## Searching among crystals of space group P2_12_12 for a crystal with a chosen volume per atom

Among 12 crystals of space group P2_12_12, one with a volume per atom of 11.5 Å³ within 0.4 Å³ is sought. The calculations use PBE in VASP 6.6.1, one candidate at a time. The mean atomic mass is already known for each candidate and is listed below.

```
candidate	mean atomic mass (u)
HfTiO4	48.4
LuSbO4	60.1
HfSnO4	60.2
WMoC	97.3
VCrC	38.3
ZrSiO4	30.6
ZrGeO4	38.0
SrCr2Sn3	91.3
LuMn2Fe2Ge2	77.4
FeRuSb4	107.3
ZrNbO4	41.4
SiGeO4	27.5
```

Earlier results for crystals of space group P2_12_12 show that those with a higher mean atomic mass mostly have a larger volume per atom. This guides the choice among the candidates. For the first candidate, WMoC, the volume per atom comes out at 12.6 Å³. Too high. Next is SrCr2Sn3, whose mean atomic mass of 91.3 u is lower, with a result of 25.0 Å³. This moved away from the target. Clearly mean atomic mass is not the only factor, as SrCr2Sn3 shows, and the search continues. Since the result is too high, SiGeO4 is chosen next for its lower mean atomic mass of 27.5 u, and it gives 8.7 Å³. Joining the last two results by a straight line gives a mean atomic mass of about 38.5 u. VCrC, with 38.3 u, is nearest among those left and yields 10.3 Å³. From the last two results, a straight line points to a mean atomic mass of about 46.4 u. Closest to that is HfTiO4, with 48.4 u, which gives 11.4 Å³. With this result the crystal that was looked for has been found.